### Pressure as a control on the density of FeRuSb2O6 (C2/m)

At which pressure would the density of FeRuSb2O6 (C2/m) come to 7.00 g/cm³, within 0.06 g/cm³? We answered this with PET-OMat-S runs in UPET 0.3.1. Only the settings 0, 5, 10 and 20 GPa were accessible to the calculations.

At 20 GPa, the first result was 7.43 g/cm³. So far the value had been too high. As pressure raises the density, the search continued at 5 GPa, where the result was 6.61 g/cm³.

Following a straight line through the previous two runs to about 12.1 GPa, we ran at the nearest setting, 10 GPa, and obtained 6.98 g/cm³. That met the target. The final setting was 10 GPa, giving 6.98 g/cm³, after three runs.

For reference, the table gives every run in the order it was made.

| pressure (GPa) | density (g/cm³) |
|---|---|
| 20 | 7.43 |
| 5 | 6.61 |
| 10 | 6.98 |